For Si3Ge3Sn4 (Imm2), we look for the strain along [001] under uniaxial stress that gives a transverse strain of −0.3 % within 0.1 %. Each run is a calculation with PET-OMAD-S in UPET. The setup permits calculations at -1.5, -0.75, +0.75 and +1.5 %, and no other values can be chosen.

Starting at +1.5 %, the value comes out as −0.5 %. Because the current value is too low and a crystal that is stretched in one direction usually shrinks across it, the setting is moved accordingly. The run at −0.75 % gives 0.3 %. According to a straight line through the last two points, the target lies at roughly +0.94 %. At +0.75 %, the nearest available setting, the value is −0.2 %. With this value the target of −0.3 % is met within the tolerance, and the search is finished.